Which biaxial strain in the (0001) plane gives Mo4Se7S (P3m1) a density of 6.769 g/cm³? We accept any result within 0.020 g/cm³. To find out, we run r2SCAN+D3(BJ) calculations in VASP. Keep in mind that only a few settings are available. They are -2, -1, 0, +1 and +2 %.

First we try -2 %. We obtain 6.877 g/cm³. The current value is too high. Here the physics helps, since stretching a crystal usually lowers its density. The next setting is therefore 0 %. It gives 6.665 g/cm³. A linear estimate from the last two runs points to about -1.0 %. We cannot use that exact value. The closest setting is -1 %, and it gives 6.769 g/cm³. This is within the tolerance. So the search stops here.